We looked among 11 crystals of two elements for one whose elastic constant C13 came to 83 GPa, within 4 GPa, calculating one candidate after another with PET-OMat-S+D3(BJ) in UPET.

Earlier calculations had already given the volume per atom of each candidate, as listed below.

| candidate | structure | volume per atom (Å³) |
|---|---|---|
| MgI2 | CdI2 type | 33.463 |
| VBr2 | CdI2 type | 24.741 |
| CdP2 | I4_122 | 21.955 |
| Y2O3 | P-3m1 | 13.458 |
| InN | wurtzite | 15.750 |
| Al2S3 | P-3m1 | 18.055 |
| La2O3 | P-3m1 | 16.197 |
| SnO2 | rutile | 12.420 |
| Sc2Se3 | R-3m | 23.451 |
| CO2 | P4_12_12 | 7.672 |
| BP | R-3m | 11.459 |

This rule held for crystals of two elements in earlier results: those with a larger volume per atom mostly had a lower elastic constant C13. It shaped the order of the search.

First came Sc2Se3, and its elastic constant C13 turned out to be 16 GPa. The result fell short, so a crystal with a smaller volume per atom came next. SnO2, at 12.420 Å³, gave 134 GPa. According to a linear estimate, the target corresponded to a volume per atom of about 17.188 Å³. The best match left was Al2S3, at 18.055 Å³, giving 12 GPa. A linear estimate from the last two results pointed to a volume per atom of roughly 14.776 Å³. The closest candidate left was InN (15.750 Å³), which gave 84 GPa. The match was close enough to 83 GPa, and the search among the crystals ended with this one.